Target: minimum direct gap of 1.8 eV ± 0.1 eV among 9 crystals that contain aluminium. Candidates are calculated one by one with PBE in ABINIT. The calculations used structures previously relaxed with LDA. Candidates with their known mean atomic mass:

```json
[
  {"candidate": "AlGa2InSb4", "structure": "Cm", "mean atomic mass (u)": 96},
  {"candidate": "AlB3P4", "structure": "P-43m", "mean atomic mass (u)": 23},
  {"candidate": "GaAlAs2", "structure": "R3m", "mean atomic mass (u)": 62},
  {"candidate": "AlAs", "structure": "wurtzite", "mean atomic mass (u)": 51},
  {"candidate": "Al5GaN6", "structure": "R3", "mean atomic mass (u)": 24},
  {"candidate": "Al5InN6", "structure": "R3", "mean atomic mass (u)": 28},
  {"candidate": "Sr2NbAlO6", "structure": "P4/mmm", "mean atomic mass (u)": 39},
  {"candidate": "GaAlSb2", "structure": "P3m1", "mean atomic mass (u)": 85},
  {"candidate": "Al2GaInO6", "structure": "Cm", "mean atomic mass (u)": 33}
]
```

For crystals that contain aluminium, earlier results link mean atomic mass and minimum direct gap: where the mean atomic mass is higher, the minimum direct gap is mostly smaller. This sets the order of the search.

AlGa2InSb4 is calculated first and gives 0.2 eV.

To bring the value up, GaAlAs2 is chosen for its lower mean atomic mass (62 u). Result: 1.0 eV.

Linear estimate: target near mean atomic mass 28 u. Al5InN6, at 28 u, is closest among those left and gives 3.1 eV.

Drawing a straight line through the last two results gives about 49 u for the mean atomic mass. Of those left, AlAs (51 u) is nearest: 1.8 eV.

This crystal matches the target within the tolerance, which ends the search after four runs.